## Setting the lattice parameter b of BiSBr (Pnma) by varying the share of Br replaced by Cl

At which share of Br replaced by Cl does the lattice parameter b of BiSBr (Pnma) reach 4.0565 Å, within 0.0030 Å? Calculations with PET-MAD-S 1.6+D3(BJ) in UPET answer this. Runs can only be done at 0, 25, 50, 75 and 100 %. Nothing in between is available.

The search begins at 100 %, with a result of 4.0075 Å.
Run 1 was at an end of the available range. The value was too low. The search continues on the one remaining side. Setting 75 % gives 4.0245 Å.
Joining the last two results by a straight line gives about 28 % for the target. At 25 %, the nearest setting, the result is 4.0556 Å.
That is close enough to the target of 4.0565 Å, so the search stops here after three runs.